Using EAM in LAMMPS 22 Jul 2025, we looked for the share of W replaced by Fe at which the lattice parameter a of W (bcc) equals 3.096 Å to within 0.010 Å. Runs are only possible at the following settings: 0, 25, 50 and 75 %.

Starting from 0 %, the result is 3.165 Å.

Since the extreme setting we began with gave a value that was too high, the search could only proceed in one direction. Running 25 % next gave 3.099 Å. That is close enough to the target of 3.096 Å, and no further runs are needed.